Finding a crystal with a specified maximum lasting d-shell moment among crystals that contain selenium

This search looks for a maximum lasting d-shell moment of 0.27 μB, within 0.03 μB, among 9 crystals that contain selenium. Each candidate is calculated in turn with PBEsol+DMFT in w2dynamics. Structural relaxation preceded these calculations and used r2SCAN+D3(BJ). DMFT describes the paramagnet at 600 K.

Previous calculations provide the maximum instantaneous d-shell moment for all candidates. The table below collects them.

```
candidate  structure  max. instantaneous moment of a d shell (μB)
PdSe2      CdI2 type                                         0.95
V2WSe4S2        P3m1                                         1.86
PdSe2           Pnnm                                         0.89
TiSe2           R-3m                                         1.47
VSe2       CdI2 type                                         1.93
ZrTiSe2S4         Pm                                         1.48
WMo3SeS7          Cm                                         1.73
MoSe2            R3m                                         1.76
NbVSe4           R3m                                         1.91
```

Among crystals that contain selenium, those with a larger maximum instantaneous d-shell moment mostly have a larger maximum lasting d-shell moment, according to earlier results. The search uses this trend.

1. We compute WMo3SeS7 first and obtain 0.00 μB.
2. The value lies below the target, so we move to a larger maximum instantaneous d-shell moment. NbVSe4 has 1.91 μB and gives 0.68 μB.
3. The last two results define a straight line. It meets the target at a maximum instantaneous d-shell moment of roughly 1.80 μB. We take MoSe2 (1.76 μB), the nearest candidate left, and obtain 0.05 μB.
4. We draw a straight line through the last two results. It places the target near a maximum instantaneous d-shell moment of 1.81 μB. The nearest remaining candidate, V2WSe4S2 at 1.86 μB, gives 0.55 μB.

The search ends without a match. The results so far and the search rule place the wanted crystal at a maximum instantaneous d-shell moment between 1.76 μB and 1.86 μB. No untried candidate has a maximum instantaneous d-shell moment in that range. The closest result was that of MoSe2, at 0.05 μB.